For Ba3Nb2O8 (R-3m), the lattice parameter c depends on the share of Ba replaced by Sr. The search seeks a lattice parameter c of 20.1747 Å, within 0.0700 Å. The calculations use SevenNet with SevenNet-l3i5+D3(BJ). Runs can be made at 0, 33.3, 66.7 and 100 % only.

A first calculation at 33.3 % yields 21.2456 Å.

This is too high. One run does not show which way to go. A second run is made at 0 %. It gives 21.5363 Å.

The last run moved further from the target. The search turns to 100 %. This yields 20.1825 Å.

This is close enough to the target. The search took three runs in all.

Each run described above is listed below. The rows follow the order of the runs.

```
share replaced (%)    c (Å)
33.3                21.2456
0                   21.5363
100                 20.1825
```